Take CoNiPt2Si4 (Pm). We change its strain along [001] under uniaxial stress until the mean nearest-neighbour distance is 2.320 Å, within 0.001 Å. The calculations are PBE, done in CP2K. The catch is that runs exist for -3, -2, -1 and 0 % and for nothing in between.

Start with 0 %. The value comes out at 2.327 Å.

Right now we are too high. From physics, stretching a crystal usually moves its atoms apart. So the next run should use -2 %. That run gives 2.319 Å.

That is close enough to the target. The search took two runs.